For Zr2HfO6 (I4/mmm), we vary the pressure until the mean nearest-neighbour distance matches 2.1888 Å within 0.0009 Å. All runs use PBE in VASP 6.6.1. The available settings are limited to 0, 1.5, 3 and 6 GPa.

We start at 0 GPa and obtain 2.2066 Å. So far the result is too high. From physics, pressure usually brings the atoms closer together. This points to 1.5 GPa, and the run gives 2.2021 Å.

A linear estimate from the last two runs places the target near 5.9 GPa. We run the closest available setting, 6 GPa, and obtain 2.1894 Å. This lies within the tolerance of the target, and the search ends here.